Calculations with SevenNet-l3i5 in SevenNet 0.13.0 are run on one candidate at a time to find which of 15 crystals of space group R-3m has a bulk modulus of 111 GPa, within 6 GPa.

The table sets out the mean nearest-neighbour distance of every candidate, as known from earlier calculations.

| candidate | mean nearest-neighbour distance (Å) |
|---|---|
| InFe6Si | 2.398 |
| TiNiSi4 | 2.403 |
| Mg3Zn4CdO8 | 2.156 |
| Li4In2SnPb | 2.953 |
| SrHfP2 | 2.766 |
| Hf2Ta2NbC5 | 2.264 |
| Rb2Pb3Bi | 3.594 |
| Ir3Sn2S2 | 2.481 |
| Ba3Zr2Nb2O12 | 2.191 |
| ZrGeN2 | 2.315 |
| RbBiO2 | 2.588 |
| CuScO2 | 1.914 |
| Na4LiF5 | 2.280 |
| NiRuGe4 | 2.473 |
| ScAgO2 | 2.109 |

Earlier results for crystals of space group R-3m show that those with a larger mean nearest-neighbour distance mostly have a lower bulk modulus, which guides the choice. The first candidate is InFe6Si, with a bulk modulus of 160 GPa. Too high, so the search moves to a larger mean nearest-neighbour distance and takes SrHfP2, with 2.766 Å. The result is 82 GPa. By a linear estimate, the target corresponds to a mean nearest-neighbour distance of about 2.629 Å. Of the remaining candidates, RbBiO2 is closest at 2.588 Å. Its result is 64 GPa. The result for RbBiO2 moved away from the target, against the rule of thumb, so the mean nearest-neighbour distance is not all that counts. The search continues. As the value is below the target, TiNiSi4 is chosen next for its smaller mean nearest-neighbour distance of 2.403 Å. It yields 114 GPa. The result is close enough to the target, and the search among crystals stops here.